### Finding the biaxial strain in the (0001) plane that gives ZrN (NiAs type) the volume per atom we want

We want the biaxial strain in the (0001) plane at which the volume per atom of ZrN (NiAs type) reaches 11.07 Å³, within 0.04 Å³, and we find it with PBEsol calculations in VASP 6.6.1. The settings we can actually compute are -4.5, -3, -1.5 and 0 %, and that is the full list.

Running first at 0 %, we get 11.80 Å³. Right now we are too high. Here the physics helps: stretching a crystal usually gives it more volume. That points us to -3 %, which gives 11.29 Å³. A straight line through the last two runs hits the target at about -4.3 %. The nearest setting we can use is -4.5 %, and it gives 11.05 Å³. Close enough: the result sits within the tolerance, so the search ends here.